**Finding the pressure at which SiO2 (P4_32_12) reaches a target band gap**

The task is to tune the pressure for SiO2 (P4_32_12) until its band gap is 5.668 eV, give or take 0.006 eV. Each run is an LDA calculation in SIESTA. Before these calculations, the structures had been relaxed with PBEsol. Only 0, 2.5, 5, 7.5 and 10 GPa can be used as settings.

At 0 GPa, the first run gives 5.533 eV. As the first run was made at an end of the range and fell short, there is just one direction left to explore. Trying 2.5 GPa gives 5.576 eV. A straight line through the last two runs reaches the target at about 7.8 GPa. The nearest available setting is 7.5 GPa. It gives 5.653 eV. Not far enough yet. The next run goes on to 10 GPa. It gives 5.669 eV. That is close enough to 5.668 eV. We stop here. To hit 5.668 eV exactly, the setting would be about 9.84 GPa. This is an interpolation between the runs.